### Screening crystals of four elements for a target effective electron mass

Among 10 crystals of four elements, one with an effective electron mass of 0.46 mₑ ± 0.04 mₑ is sought. Each candidate is calculated in turn, using RPBE in SIESTA 5.4.2. Earlier calculations give the following values of band gap for the candidates.

| candidate | structure | band gap (eV) |
|---|---|---|
| ZrTiSn2O6 | Amm2 | 1.72 |
| Cs6TeSF2 | Fm-3m | 1.78 |
| Mg5TeSe2S2 | R3m | 1.45 |
| KYHf2O6 | Amm2 | 3.98 |
| Ba2Hf2S3O3 | Fmmm | 0.88 |
| Cs2CdHgCl6 | Fm-3m | 0.85 |
| BaSrHf2O6 | P4/mmm | 3.61 |
| MgZnCd2O4 | Pm | 0.74 |
| Mg2ZnCdO4 | P4mm | 0.75 |
| Si6GeSnO16 | C2 | 3.60 |

Among crystals of four elements, a larger band gap mostly goes with a larger effective electron mass, according to earlier results. The search uses this.

1. The first candidate is MgZnCd2O4, with an effective electron mass of 0.16 mₑ.
2. The value is too low. ZrTiSn2O6, with a larger band gap of 1.72 eV, comes next and gives 0.34 mₑ.
3. That is too low. Next comes a crystal with a larger band gap: Cs6TeSF2, at 1.78 eV. It gives 0.28 mₑ.
4. For Cs6TeSF2 the result moved the wrong way. This shows that band gap alone does not determine the outcome. The search continues. With the value below the target, we turned to BaSrHf2O6, whose band gap is larger at 3.61 eV, giving 0.49 mₑ.

This crystal matches the target of 0.46 mₑ. The search ends after four runs.